# Selection from crystals of space group Cm that contain nitrogen on the basis of formation energy

We require a crystal, from 10 crystals of space group Cm that contain nitrogen, whose formation energy is -0.8826 eV/atom (tolerance 0.0600 eV/atom). Each candidate is calculated in turn with the unnamed code at the PBEsol level. For each candidate, the volume per atom from previous calculations is tabulated below.

| candidate | volume per atom (Å³) |
|---|---|
| Ga3BSb3N | 21.5 |
| Ga3BP3N | 15.7 |
| Ga3BAs3N | 17.4 |
| Sc3AlInN5 | 10.9 |
| Zr3HfTi2N6 | 11.0 |
| ScAlN2 | 9.8 |
| Al2In4P3N3 | 18.0 |
| Ga6AsN5 | 12.9 |
| Al6AsN5 | 12.0 |
| Al3Ga2InN6 | 11.5 |

In crystals of space group Cm that contain nitrogen, earlier calculations show the formation energy tending to be higher when the volume per atom is larger. Candidates are chosen with this in mind.

Starting with ScAlN2, the formation energy comes out at -1.6095 eV/atom. The value falls short of the target. We therefore moved to Ga6AsN5, whose volume per atom is larger at 12.9 Å³, and obtained -0.3428 eV/atom. The last two results, joined by a straight line, point to a volume per atom of about 11.6 Å³. Al3Ga2InN6, with 11.5 Å³, is the closest remaining candidate and gives -0.8866 eV/atom. The target is met by Al3Ga2InN6, at -0.8866 eV/atom. The search took three runs.